The strain normal to the plane of ScGaO3 (P6_3/mmc) should come to -2.09 %, within 0.20 %. The biaxial strain in the (11-20) plane that achieves this is sought with PBEsol in the unnamed code. Runs are possible only at -2.4, -1.2, +1.2 and +2.4 %.

A first calculation at -2.4 % returns 2.57 %. The value so far is too high. Since a crystal that is stretched in a plane usually gets thinner across it, the next setting is +1.2 %. It gives -1.10 %. A straight line through the last two runs reaches the target near +2.2 %. The nearest available setting is +2.4 %, which gives -2.09 %. Here the search ends, since the result is within the tolerance.

Listed here in chronological order are all the runs just described.

```
strain (%)  normal strain (%)
-2.4                     2.57
1.2                     -1.10
2.4                     -2.09
```